We looked for a band gap of 1.880 eV, within 0.200 eV, among 10 films with (110) faces that contain oxygen. One candidate at a time was calculated with LDA in VASP.

Previous calculations give the mean nearest-neighbour distance of all candidates. They are summarised in the table that follows.

```
candidate	crystal structure	film	mean nearest-neighbour distance (Å)
HfO2(110)	rutile	6.8 Å	1.9684
SrO(110)	rock salt	3.6 Å	2.2732
HfTi2N2O(110)	I4mm	8.6 Å	2.0681
MgZnO2(110)	P4/mmm	12.6 Å	2.0897
ZrSiO4(110)	I4_1/amd	9.3 Å	1.7122
Cd3CuO4(110)	–	14 Å, Cu at the surface	2.0506
Si2N2O(110)	Cmc2_1	9.3 Å	1.6473
ZrHfO4(110)	I4_1/a	7.1 Å	1.9972
MgCd3O4(110)	–	14 Å, Mg at the surface	2.0707
Si6PN5O3(110)	–	14 Å, P at the surface	1.6874
```

Among films with (110) faces that contain oxygen, a larger mean nearest-neighbour distance mostly goes with a smaller band gap, according to earlier results. We use this to guide the search. For the first candidate, HfO2(110), the band gap came out as 3.896 eV. The last result exceeded the target. We therefore moved to a larger mean nearest-neighbour distance and calculated SrO(110) (2.2732 Å), obtaining 1.915 eV. It is therefore the crystal that was looked for. The search required two runs.